Target: a band gap of 9.15 eV for LiF (rock salt), within 0.07 eV. Setting: pressure. Method: PBE in the unnamed plane-wave code. Runs can be done only at -2, -1, 0, 0.3, 0.7, 1.5, 3, 5, 7.5 and 10 GPa, and at no other settings.

First up is 0 GPa, giving 8.83 eV. The result falls short of the target. To see which way to go, a second run at 1.5 GPa follows, giving 9.01 eV. Drawing a straight line through the last two results puts the target near 2.67 GPa. We run the nearest available setting, 3 GPa, and get 9.19 eV. That is within tolerance of the target, so the search stops here after three runs.